Calculations with PBE+D3(BJ), carried out in Quantum ESPRESSO 7.5 for one candidate after another, are used to find which of 8 crystals with the rock-salt structure has a density of states near the Fermi level of 0.41 states/eV per atom within 0.01 states/eV per atom. As a starting point, the volume per atom of each candidate is taken from earlier calculations and shown in the table.

| candidate | volume per atom (Å³) |
|---|---|
| LuS | 18.624 |
| BiSe | 27.998 |
| InN | 12.660 |
| LaS | 24.624 |
| AlSb | 22.903 |
| GaSe | 20.230 |
| InS | 22.119 |
| CdTe | 27.367 |

In the search that follows, one guide is the trend seen earlier for crystals with the rock-salt structure: where the volume per atom is larger, the density of states near the Fermi level is mostly higher as well.

The first candidate is LaS, whose density of states near the Fermi level comes out at 0.55 states/eV per atom. Above the target as it is, this result calls for a crystal with a smaller volume per atom. The choice falls on InS, with 22.119 Å³, which gives 0.49 states/eV per atom. Fitting a straight line to the last two results gives about 18.779 Å³ as the volume per atom for the target. With 18.624 Å³, LuS is the nearest candidate left, and it comes out at 0.41 states/eV per atom. Since this falls within the tolerance, the search is complete and this crystal is the answer.